**Finding the pressure that gives ZrH2 (I4/mmm) a target mean nearest-neighbour distance**

We determine the pressure at which the mean nearest-neighbour distance of ZrH2 (I4/mmm) reaches 2.0313 Å within 0.0020 Å, using r2SCAN calculations in VASP 6.6.1. Within this study, simulations are restricted to 0, 4, 8 and 12 GPa.

The first run, at 0 GPa, gives 2.0803 Å. Because pressure usually brings the atoms closer together, a result that is too high points to 4 GPa as the next setting. This run gives 2.0619 Å. Following a straight line through the latest pair of runs points to roughly 10.7 GPa. The calculation at 12 GPa returns 2.0306 Å. Since this matches the target of 2.0313 Å within the tolerance, no further runs are needed.